# How the share of Sn replaced by Pb controls the density of SiGeSn (Ima2)

The question is this. At which share of Sn replaced by Pb does the density of SiGeSn (Ima2) reach 5.584 g/cm³, within 0.080 g/cm³? Calculations with PBEsol in VASP will answer it. Runs are possible at 0, 25, 50, 75 and 100 %, and at no other setting.

At 0 %, the starting point, the value is 4.818 g/cm³. The value from the first run is too low. That run used the outermost setting, so nothing lies further in that direction. We therefore turn to 50 %, and obtain 5.638 g/cm³. This lies within the tolerance of the target, so the search ends.